# Finding the strain along [1-100] under uniaxial stress that gives VB2 (P6/mmm) a chosen density

This search looks for the strain along [1-100] under uniaxial stress at which the density of VB2 (P6/mmm) equals 5.129 g/cm³, to within 0.005 g/cm³. All runs are done with PET-OMat-S in UPET 0.3.1. Runs can only be done at -1.6, -0.8, 0, +0.8 and +1.6 %.

The search starts at +0.8 %. The result is 5.079 g/cm³. So far the result is too low. It is known that stretching a crystal usually lowers its density. This points to 0 % as the next setting, which gives 5.106 g/cm³. A straight line through the last two points crosses the target at about -0.68 %. Of the available settings, -0.8 % is nearest. It gives 5.132 g/cm³. This result is close enough to the target, so no further run is needed.

The following table gives each run in sequence, from first to last.

```
strain (%)  density (g/cm³)
0.8                   5.079
0                     5.106
-0.8                  5.132
```